Which of the crystals that contain zinc has the wanted effective electron mass

The task is to find which of 11 crystals that contain zinc has an effective electron mass of 0.206 mₑ, to within 0.010 mₑ. We work through the candidates one by one. The calculations use LDA in CP2K. The crystal structures were relaxed with PBE before these calculations. Below is the minimum direct gap of each candidate. These numbers are from earlier calculations.

| candidate | structure | minimum direct gap (eV) |
|---|---|---|
| Zn6Te5S | Cm | 0.622 |
| ZnS | P6_3mc | 1.732 |
| Mg2ZnTe2S | P3m1 | 0.350 |
| ZnSnO3 | R32 | 0.992 |
| MgZn2O3 | Cm | 1.333 |
| Sc2ZnO4 | spinel | 2.830 |
| ZnF2 | rutile | 3.170 |
| MgZnSe2 | R3m | 1.256 |
| Mg3Zn2O5 | R-3m | 2.061 |
| Mg3Zn5O8 | Imm2 | 1.451 |
| Zn4AlInO7 | P6_3/mmc | 1.078 |

For crystals that contain zinc, earlier results show that the minimum direct gap and the effective electron mass mostly rise together. So a larger minimum direct gap points to a larger effective electron mass. I chose candidates with this in mind.

First we calculate Zn6Te5S. It gives 0.090 mₑ.

The result is below the target. The next candidate should have a larger minimum direct gap. We choose Mg3Zn5O8, at 1.451 eV. It gives 0.230 mₑ.

A linear estimate from the last two results gives a minimum direct gap of about 1.309 eV. MgZn2O3 is the closest of the remaining candidates, with 1.333 eV. It gives 0.212 mₑ.

The value is close enough to 0.206 mₑ. This crystal is the answer.